We search for the biaxial strain in the (11-20) plane that brings the band gap of Al2GaN3 (P3m1) to 2.829 eV, within 0.020 eV, using PBE calculations in Quantum ESPRESSO. Structural relaxation preceded these calculations and was done with PBEsol. Calculations are available only at -1, 0, +1 and +2 %.

A first run at 0 % gives 3.001 eV.

Too high, and the direction is not yet known. A probe at +1 % gives 2.816 eV.

With the target of 2.829 eV met within tolerance, no further run is needed. The search took two runs.

Exactly 2.829 eV corresponds, by interpolation, to about +0.93 %.